## Adjusting the biaxial strain in the (0001) plane to reach a target density in Zn2TeS (R3m)

Our goal is a density of 5.01 g/cm³ for Zn2TeS (R3m), within 0.01 g/cm³, and the setting we can change is the biaxial strain in the (0001) plane. We find it by running PBEsol calculations in GPAW. It helps to know from the start that runs are possible only at 0, +0.75, +1.5 and +2.25 % and at no setting in between.

As a starting point we choose +0.75 %, and the calculation gives 5.11 g/cm³. Let us use what we know from physics. The current value is too high, and stretching a crystal usually lowers its density. That points us toward +1.5 %, and the calculation gives 5.06 g/cm³. A linear estimate from the last two runs puts the target at about +2.25 %. The nearest setting we can use is +2.25 %, which gives 5.01 g/cm³. This is within the tolerance, so we stop. In total the search needed three runs.